# Finding the biaxial strain in the (0001) plane that gives MoTeSe (P-6m2) the wanted strain normal to the plane

Here we search for the biaxial strain in the (0001) plane that gives MoTeSe (P-6m2) a strain normal to the plane of -1.04 %, within 0.10 %. Each run is a calculation with rev-vdW-DF2 in VASP. The available settings are -2, -1, +1 and +2 %, and runs can only be done at these values.

The first run, at -1 %, gives 0.48 %.

The current result is too high. We can use what we know, namely that a crystal that is stretched in a plane usually gets thinner across it, to pick +1 % as the next setting. It gives -0.49 %.

A straight line through the last two runs reaches the target at about +2.1 %. The nearest setting available is +2 %, and it gives -1.05 %.

That is close enough to the target of -1.04 %, so the search stops here after three runs.

Here are all the runs from this walkthrough, shown in the order we ran them.

| strain (%) | normal strain (%) |
|---|---|
| -1 | 0.48 |
| 1 | -0.49 |
| 2 | -1.05 |